### Finding a crystal with the right effective hole mass among crystals of space group C2

Here we search 8 crystals of space group C2 for one with an effective hole mass of 0.09 mₑ, with a tolerance of 0.02 mₑ. Each step is a PBEsol calculation in the unnamed code for a single candidate.

Earlier calculations give the band gap for every candidate, as shown in the following table.

| candidate | band gap (eV) |
|---|---|
| Si3Ge5Sn2 | 0.4 |
| Mg2Ge2AsP3 | 1.2 |
| Al2Ag2SeS3 | 1.6 |
| Al2Cu2SeS3 | 1.5 |
| Al2Au2SeS3 | 1.6 |
| Zn6TeS5 | 1.6 |
| Ga2Cu2SeS3 | 0.6 |
| Y2TaNbO8 | 3.7 |

When we look at earlier results for crystals of space group C2, a larger band gap tends to go with a larger effective hole mass. That gives us a sensible way to choose.

We start with Al2Cu2SeS3. The calculation gives 0.53 mₑ. To bring the value down toward the target, we try Ga2Cu2SeS3, with a smaller band gap of 0.6 eV. The result is 0.28 mₑ. We are above the target, so we go to Si3Ge5Sn2, whose band gap of 0.4 eV is smaller. This gives 0.08 mₑ. We are now close enough to the target of 0.09 mₑ, and this crystal is the one we wanted.